**Share of Si replaced by Ge as a means to set the shear modulus of Si (diamond)**

The question is at which share of Si replaced by Ge the shear modulus of Si (diamond) reaches 55.13 GPa, within 1.00 GPa. Calculations with revPBE in GPAW answer it. The available runs are limited to 0, 25, 50, 87.5 and 100 %.

The search starts at 0 %. This gives 61.96 GPa. Too high a result at the end of the range leaves only one direction open. The first run gave such a result. The next run therefore uses 50 %. It yields 55.00 GPa.

The result is close enough to the target. The search took two runs. Interpolating between the runs gives about 49.1 % for exactly 55.13 GPa.